**Screening crystals of space group Pm for a target effective hole mass**

Among 9 crystals of space group Pm, one with an effective hole mass within 0.06 mₑ of 1.89 mₑ is sought. Calculations are performed with r2SCAN in VASP for a single candidate at a time.

The table below lists the band gap of the candidates, taken from earlier calculations.

| candidate | band gap (eV) |
|---|---|
| ZrHfGe2O8 | 4.45 |
| YScAl4N6 | 1.85 |
| Ba2GeTeSe2S | 1.56 |
| Y7InO12 | 3.51 |
| Al3InAs2P2 | 1.83 |
| ScAl3Ga4N8 | 3.20 |
| KNaH2SeS | 3.21 |
| Bi4Se4I3Br | 1.80 |
| AlInAsP | 1.48 |

In earlier results for crystals of space group Pm, the crystals with a larger band gap mostly also have a larger effective hole mass. The search makes use of this. The search begins with ScAl3Ga4N8, which gives 0.76 mₑ. As the result falls short of the target, the next candidate should have a larger band gap. ZrHfGe2O8, at 4.45 eV, is chosen and yields 2.36 mₑ. As the result exceeds the target, the next candidate should have a smaller band gap. Y7InO12, at 3.51 eV, is chosen and yields 1.27 mₑ. No untried candidate has a band gap between 3.51 eV and 4.45 eV, which is the range indicated by the results so far and by the rule guiding the search. The search is therefore closed after three runs. The closest result was 2.36 mₑ, for ZrHfGe2O8.